# Locating the biaxial strain in the (10-10) plane at which NaLiTa2O6 (R3) attains a given mean nearest-neighbour distance

For NaLiTa2O6 (R3), the biaxial strain in the (10-10) plane is sought at which the mean nearest-neighbour distance equals 1.977 Å to within 0.001 Å. The calculations employ PBE and were run in VASP. Calculations can be carried out only at the following settings: -3, -2, -1 and 0 %.

The initial run was made at 0 % and produced 2.001 Å.
The value obtained so far is too high. Since stretching a crystal usually moves its atoms apart, the next run was made at -1 %, which gives 1.994 Å.
A linear estimate from the last two results places the target at about -3.4 %. The run was made at -3 %, the closest setting available, and yielded 1.977 Å.
The tolerance is met, and the search is accordingly closed.